At which pressure does the mean nearest-neighbour distance of SiS2 (P2_1/c) reach 2.121 Å, within 0.001 Å? We answer this with r2SCAN+D3(BJ) calculations in the unnamed plane-wave code. The settings available for the runs are 0, 2, 4 and 8 GPa, and no others.

We start at 0 GPa and get 2.128 Å.
Our value is too high, and pressure usually brings the atoms closer together. The search therefore moves to 4 GPa, where we get 2.114 Å.
A linear estimate based on the last two runs gives 2.0 GPa. Next is 2 GPa, the closest available setting, with a result of 2.121 Å.
With 2.121 Å at 2 GPa, the target is met. In total we needed three runs.

Here is every run from the steps above, listed in the order we made them.

| pressure (GPa) | mean nearest-neighbour distance (Å) |
|---|---|
| 0 | 2.128 |
| 4 | 2.114 |
| 2 | 2.121 |